Dependence of the density of PtS2 (CdI2 type) on biaxial strain in the (0001) plane

The target is a density of 8.257 g/cm³ for PtS2 (CdI2 type), to within 0.009 g/cm³. The setting varied is biaxial strain in the (0001) plane, and each run uses PBE+D3(BJ) in VASP. Of all possible settings, only -1, 0, +1 and +2 % are covered by calculations.

At 0 %, the starting point, the result is 8.312 g/cm³.

So far the result is too high, and stretching a crystal usually lowers its density. The search therefore moves to +1 %, which gives 8.275 g/cm³.

The direction was right but the step too small. At +2 %, further on, the result is 8.230 g/cm³.

Between +1 % and +2 %, which are neighbours among the available settings, the result passes through 8.257 g/cm³, yet neither run lands within the tolerance. The search ends with +1 % as the closest, at 8.275 g/cm³. Interpolating linearly gives about +1.4 %.